## Which strain along [001] under uniaxial stress brings SiO2 (rutile) to the wanted transverse strain

To find the strain along [001] under uniaxial stress at which the transverse strain of SiO2 (rutile) comes to 0.72 % (within 0.10 %), I did a series of PBE calculations with VASP. Runs are possible at -3, -1.5, +1.5 and +3 % and at no setting in between.

The run at +3 % came first, with -0.91 %. With the current value too low, and given that a crystal that is stretched in one direction usually shrinks across it, the sensible next step was +1.5 %. It produced -0.46 %. From a linear estimate through the last two runs, the target should be at about -2.4 %. At -3 %, the nearest available setting, the result was 0.99 %. Drawing a straight line through the last two results puts the target near -2.2 %, so I went to the closest setting, -1.5 %, and got 0.49 %. Neither of the adjacent settings -3 % and -1.5 % gets within the tolerance, although 0.72 % lies between what they give. The best of them is -1.5 %, with 0.49 %. By linear interpolation the target would be reached at about -2.2 %, which is not one of the available settings.